**Which share of S replaced by Se gives WS2 (single layer) the wanted lattice parameter b**

The question here is which share of S replaced by Se brings the lattice parameter b of WS2 (single layer) to 5.9383 Å, within 0.0100 Å. I ran PBE in CP2K to find it. The available runs cover 0, 12.5, 62.5, 87.5 and 100 % and nothing in between.

I start at 87.5 % and get 5.8945 Å. That is too low, and one run does not tell me which way to go, so I try 12.5 % next. It gives 5.7503 Å. The last step went the wrong way, so I try 100 %, on the other side. It gives 5.9445 Å. That is within the tolerance, so I ended the search here after three runs.